Adjusting the share of C replaced by Ge to reach a required bulk modulus of SiC (wurtzite)

The question is at which share of C replaced by Ge the bulk modulus of SiC (wurtzite) reaches 102 GPa, within 3 GPa. This is answered by calculations with PET-MAD-S 1.6 in UPET 0.3.1. Apart from 0, 33.3, 66.7, 83.3 and 100 %, no settings are accessible to the runs.

At 33.3 %, a value of 150 GPa is obtained.

Too high a value is obtained. To find the direction, a further run was made at 66.7 %, with a result of 110 GPa.

Moving in the same direction, a run at 100 % was made, since the last step did not go far enough. It yields 80 GPa.

A linear estimate from the last two runs puts the target at about 76 %. The closest setting available, 83.3 %, was used and gives 93 GPa.

No available setting reaches the target of 102 GPa within tolerance. It is bracketed by the neighbouring settings 66.7 % and 83.3 %, of which 66.7 % is closer, with 110 GPa. From a straight line between the two results, the target would be met at about 75 %.